## Target lattice parameter a of NbN (NiAs type) and the corresponding share of Nb replaced by Ta

The aim is to establish, by PBEsol calculations in the unnamed code, the share of Nb replaced by Ta at which the lattice parameter a of NbN (NiAs type) equals 2.959 Å to within 0.001 Å. Runs are limited to 0, 16.7, 50, 83.3 and 100 %, and no intermediate settings are available.

Starting at 83.3 %, the value obtained is 2.946 Å. That is too low. To establish the direction, a second run at 16.7 % was made, giving 2.957 Å.

Drawing a straight line through the two most recent results puts the target near 5 %. At 0 %, the closest available setting, the result is 2.959 Å. That is close enough to the target, and the search stops at this point.